## Volume per atom of MgTi2O5 (Cmcm) as a function of pressure

For MgTi2O5 (Cmcm), we look for the pressure at which the volume per atom equals 11.20 Å³ within a tolerance of 0.04 Å³. The answer is found by running PBEsol calculations in ABINIT at several settings. Because runs are possible only at 0, 3, 6 and 9 GPa, any setting outside this list lies beyond what the data set can address.

A first calculation at 6 GPa returns 10.91 Å³. The value so far was too low, and since pressure lowers the volume per atom, the search moved to 0 GPa, which gave 11.28 Å³. Since the target falls between the values obtained at 0 GPa and 6 GPa, a run is made at 3 GPa, which lies between those settings. It gives 11.09 Å³. Between the neighbouring settings 0 GPa and 3 GPa the result passes the target of 11.20 Å³, but neither of them lands within the tolerance, and no setting satisfies the search. The nearest result belongs to 0 GPa, with 11.28 Å³. Interpolating linearly between the two gives an estimate of about 1.3 GPa.

The table below lists every run described above in the order in which it was carried out.

\begin{tabular}{lr}
\hline
pressure (GPa) & volume per atom (Å³) \\
\hline
6 & 10.91 \\
0 & 11.28 \\
3 & 11.09 \\
\hline
\end{tabular}